Finding the biaxial strain in the (001) plane at which Mg3BN3 (P4/mmm) reaches a target minimum direct gap

Calculations with mBJ in VASP 6.6.1 are used to determine the biaxial strain in the (001) plane at which the minimum direct gap of Mg3BN3 (P4/mmm) equals 1.46 eV, within a tolerance of 0.02 eV. The crystal structures had been relaxed with HSE06 before these calculations. Runs are available at -2, -1, 0, +1 and +2 % and at no other settings.

A first calculation is made at +2 %. The result is 1.30 eV. An extreme setting was tried first. Its result falls short of the target, which leaves settings on one side only. Next: 0 %, with 1.46 eV. The result falls within the tolerance, and the search stops after two runs.